This entry finds the strain along [001] under uniaxial stress at which the minimum optical phonon frequency of BaCdBiF (P4/nmm) reaches 25.8 cm⁻¹, within 0.6 cm⁻¹. Calculations with PBE in the unnamed plane-wave code supply each value. Only the settings -1, 0, +1 and +2 % are available for this search.

The initial setting is 0 %, and the result is 22.5 cm⁻¹. That falls short of the target. To learn which way to go, a second run at +1 % follows and returns 26.1 cm⁻¹. This lies within the tolerance, so the search stops here. An interpolation between the runs puts the exact value of 25.8 cm⁻¹ near +0.92 %.